For TiSi2 (Fddd), the pressure is adjusted until the calculated volume per atom lies within 0.1 Å³ of 14.2 Å³. All runs use SevenNet-l3i5 in SevenNet 0.13.0. Only the settings 0, 4, 8, 12 and 16 GPa can be computed.

Run 1: at 16 GPa, result 12.9 Å³. It is known that pressure lowers the volume per atom. With the present value too low, the next run uses 12 GPa and gives 13.2 Å³. From the last two runs a linear estimate gives about −1.3 GPa, so the next run is at 0 GPa, the nearest setting to it. It returns 14.2 Å³. The result lies within the tolerance, so the search ends here.